**Share of Ni replaced by Cu required for a given density of LaNi5 (P6/mmm)**

For LaNi5 (P6/mmm), the share of Ni replaced by Cu is adjusted until the calculated density lies within 0.030 g/cm³ of 8.500 g/cm³. All runs use LDA in CP2K. The set of permitted settings is restricted to 0, 40, 60, 80 and 100 %.

Starting at 0 %, the result is 9.002 g/cm³.

An extreme setting was used first and gave a value above the target. The search is thus confined to the settings on the opposite side, of which 60 % is taken next. It yields 8.767 g/cm³.

The change was in the correct direction but too small. Continuing to 80 % gives 8.641 g/cm³.

Since the value approached the target without reaching it, the setting is moved further, to 100 %, giving 8.489 g/cm³.

With this result the target of 8.500 g/cm³ is reached within the tolerance, and the search stops.

Linear interpolation between the runs places the exact value of 8.500 g/cm³ at about 98.6 %.